### Selecting from crystals of four elements by effective electron mass

Of 15 crystals of four elements, one was sought with an effective electron mass of 1.04 mₑ, within 0.04 mₑ. The effective electron mass was calculated candidate by candidate, using PBE in CP2K. The crystal structures had been relaxed with PBEsol before these calculations.

Earlier calculations had given the band gap for every candidate. These values are listed below.

```
candidate,band gap (eV)
HfSnPb3O7 (I4mm),2.03
LaScAl2O6 (I-42m),3.07
Na4TlBrCl4 (R-3m),3.47
Cd2GeSnO6 (R3),0.87
CsRbPb2Br6 (P4/mmm),1.67
LiNb2AgO6 (R32),1.27
Mg3CdSn2O8 (Imm2),2.00
Ba3ZrSn2O9 (P4/mmm),1.36
Ca2CrHgS4 (P4/mmm),0.35
CsRbNiF6 (F-43m),1.82
AlIn5As2P4 (Cm),0.66
MnAg2GeS4 (I-42m),0.45
HfTi2SiO8 (Pmmm),1.30
Zn2In2CdO6 (R3m),0.42
Zr3SnO4F6 (Fm-3m),2.17
```

Among crystals of four elements, a larger band gap had mostly gone with a larger effective electron mass in earlier results. The search was steered by this.

The first crystal calculated was HfSnPb3O7, with a result of 0.47 mₑ.

Below target, so the search went to Zr3SnO4F6, whose band gap of 2.17 eV is larger. Result: 1.04 mₑ.

Its result lay within the tolerance, so this was the crystal looked for. The search ended after two runs.